The search seeks, among 10 crystals of three elements, one with a volume per atom of 7.5 Å³ to within 0.5 Å³, calculating each candidate in turn with PET-OMat-S in UPET.

Known values of mean atomic mass for the candidates are as follows.

```
candidate,structure,mean atomic mass (u)
MgCd3O4,Pm,53
AuPd3Sn4,C2/m,124
SrCuO2,P4/mmm,46
Ta3Nb5N8,P3m1,70
TiMoN2,P-6,43
Ga2AsP,P3m1,61
TiNbH4,R-3m,24
MgCd4Se5,I-4m2,87
KSnH3,cubic perovskite,32
Ti4VN5,R-3m,31
```

Among crystals of three elements, a higher mean atomic mass has mostly gone with a larger volume per atom in earlier results. The choice of candidates follows this rule.

For Ta3Nb5N8, the first candidate, the volume per atom comes out as 11.0 Å³.

Too high, so the search turns to a lower mean atomic mass, choosing MgCd3O4 (53 u), which gives 15.7 Å³.

The result for MgCd3O4 moved away from the target, against the rule of thumb, so mean atomic mass is not the only factor. To lower the result, TiNbH4, with a lower mean atomic mass of 24 u, is calculated next: 7.6 Å³.

This crystal meets the criterion, and the search concludes after three runs.